Calculations with PET-MAD-S 1.6+D3(BJ) in UPET 0.3.1 were used to find the biaxial strain in the (0001) plane that brings the mean nearest-neighbour distance of GaSe (P6_3/mmc) to 2.432 Å within 0.001 Å. Calculations are available only at -2.25, -1.5, -0.75 and 0 %.

The search starts at 0 %, with a result of 2.448 Å.

The result is too high. The side of the next step is fixed by the fact that stretching a crystal usually moves its atoms apart, and the run at -1.5 % gave 2.438 Å.

A linear estimate based on the last two runs gives about -2.40 %. Of the available settings, -2.25 % is closest. It yields 2.432 Å.

-2.25 % yields 2.432 Å and thus satisfies the target of 2.432 Å. The search comprised three runs.